The task is to find, among 16 crystals of space group I4/mmm, one whose longitudinal speed of sound is 6.57 km/s within 0.20 km/s. The longitudinal speed of sound comes from PET-OMAD-S calculations in UPET 0.3.1, run for one candidate at a time. The following list gives the mean atomic mass of each candidate, known in advance.

| candidate | mean atomic mass (u) |
|---|---|
| Ga4Ag3 | 86.07 |
| Al4Pt | 60.60 |
| LaNi2P2 | 63.65 |
| ScCo2Si2 | 43.80 |
| CaNi2As2 | 61.46 |
| SrCu2Se2 | 74.53 |
| CaRh2P2 | 61.57 |
| Ta8W | 181.27 |
| Y3InN4 | 54.70 |
| KRh2P2 | 61.37 |
| Sc3InN4 | 38.21 |
| K2HgO2 | 62.16 |
| Pb3SeS2 | 127.45 |
| CaNi2Ge2 | 60.54 |
| Rb2HgO2 | 80.70 |
| Na2HgO2 | 55.71 |

Among crystals of space group I4/mmm, a higher mean atomic mass has mostly gone with a lower longitudinal speed of sound in earlier results, so the next candidate is chosen accordingly.

First up is KRh2P2. Its longitudinal speed of sound comes out at 4.45 km/s.

To bring the value up, the next candidate has a lower mean atomic mass: Sc3InN4 (38.21 u). The result is 8.22 km/s.

A straight line through the last two results puts the target at a mean atomic mass of about 48.35 u. Of the remaining candidates, ScCo2Si2 comes closest with 43.80 u, and it gives 7.24 km/s.

To bring the value down, the next candidate has a higher mean atomic mass: CaNi2Ge2 (60.54 u). The result is 4.79 km/s.

Linearly, the last two results point to a mean atomic mass near 48.38 u. The next candidate is Y3InN4, whose mean atomic mass of 54.70 u is nearest, and it gives 6.68 km/s.

That result is within the tolerance of the target, so this is the crystal the search was after.